**Finding the strain along [0001] under uniaxial stress that gives GaCuPCl (R3m) a chosen band gap**

For GaCuPCl (R3m), the band gap should reach 1.277 eV, give or take 0.010 eV. The setting varied is the strain along [0001] under uniaxial stress, and each run uses PBEsol in GPAW. Runs are available only at the following settings: 0, +1.5, +3 and +4.5 %.

The search starts at +3 %, which gives 1.134 eV.

Too low so far. To find out which way to move, a second run is done at 0 %, with a result of 1.283 eV. This is close enough to 1.277 eV, so no further runs are needed.